Calculations with PET-MAD-S 1.6, run in UPET 0.3.1, are used to find the pressure at which W3MoO12 (I4mm) has a density of 6.502 g/cm³ to within 0.010 g/cm³. No settings other than 0, 2, 4 and 6 GPa are available for calculation.

The search starts at 0 GPa, which gives 6.226 g/cm³. With the result too low and given that pressure raises the density, the search moves to 2 GPa: 6.334 g/cm³. From the last two runs, a linear estimate places the target at roughly 5.1 GPa. The run at 6 GPa, the nearest setting, yields 6.501 g/cm³. The result is close enough to the target, and no further runs are needed.

Table of runs, in order of execution:

```json
[
  {"pressure (GPa)": 0, "density (g/cm³)": 6.226},
  {"pressure (GPa)": 2, "density (g/cm³)": 6.334},
  {"pressure (GPa)": 6, "density (g/cm³)": 6.501}
]
```